At which pressure does the lattice parameter c of LaScO3 (C2/m) come to 6.264 Å, within 0.004 Å? We answer this with PBE calculations in VASP. Calculations are available only at 0, 3, 6, 9 and 12 GPa.

At 0 GPa, the first calculation yields 6.317 Å.

The value so far is too high. Since pressure usually shortens the lattice parameters, the next run used 3 GPa, which gave 6.295 Å.

From the last two runs, a linear estimate puts the target at about 7.2 GPa. The closest available setting is 6 GPa, which gives 6.273 Å.

Since the last step approached the target without reaching it, we go further, to 12 GPa, and obtain 6.232 Å.

Since the results at 6 GPa and 12 GPa bracket the target, we run at 9 GPa, between the two, and obtain 6.252 Å.

The target of 6.264 Å lies between the results for 6 GPa and 9 GPa, which are neighbouring settings, but neither is within the tolerance. The closer one is 6 GPa, with 6.273 Å. Linear interpolation between the two reaches the target at about 7.3 GPa.